We want to find the strain along [111] under uniaxial stress at which the c-axis lattice thermal conductivity at 300 K of BeSe (zinc blende) reaches 116 W/(m K), within 1 W/(m K). To answer this, we run calculations with PET-OMAD-S+D3(BJ) in UPET. For this question, the available settings are -1.5, -0.75, +0.75 and +1.5 %, and we cannot compute any values in between.

The first run, at −1.5 %, gives 124 W/(m K). I start at one end of the range, and the result is too high. This leaves settings on one side only. With +0.75 %, the value becomes 120 W/(m K). We keep the direction of the last step and go further, to +1.5 %, where we get 116 W/(m K). This meets the target of 116 W/(m K) within the tolerance, and the search finishes after three runs.

Here are all the runs described above, listed from first to last:

```
strain (%),c-axis lattice thermal conductivity at 300 K (W/(m K))
-1.5,124
0.75,120
1.5,116
```